Using SevenNet-l3i5 in SevenNet, we calculate the change in volume per atom of candidates from a set of 10 arsenic-doped crystals that contain nitrogen, one at a time, until one lies within 0.2 % of 3.0 %.

For each candidate, the distance to the site's neighbours is known from previous calculations:

```
candidate	crystal structure	defect	mean distance to neighbours (Å)
Hf2SN2	P6_3/mmc	As-doped, cell of 30 atoms	2.970
Ca3SbN	Pm-3m	As-doped, cell of 35 atoms	3.405
InN	wurtzite	As-doped, cell of 48 atoms	1.906
MgCN2	R-3m	As-doped, cell of 64 atoms	1.767
TaNO	P2_1/c	As-doped, cell of 24 atoms	2.367
AlIn5N6	P3m1	As-doped, cell of 36 atoms	2.499
AlGa5N6	R3	As-doped, cell of 48 atoms	2.270
BN	zinc blende	As-doped, cell of 54 atoms	1.930
ScGa2N3	P6_3mc	As-doped, cell of 48 atoms	2.411
Ca2NiN2	I4/mmm	As-doped, cell of 30 atoms	2.137
```

For arsenic-doped crystals that contain nitrogen, earlier results suggest that the distance to the site's neighbours and the change in volume per atom move in opposite directions: a larger distance to the site's neighbours mostly means a smaller change in volume per atom. The choice of candidate follows this rule.

Our first candidate, As-doped Hf2SN2, gives a change in volume per atom of 0.7 %. Since the result is too low, the next candidate should have a smaller distance to the site's neighbours. We take As-doped TaNO (2.367 Å) and get 2.9 %. This is the crystal we were looking for, so the search stops here.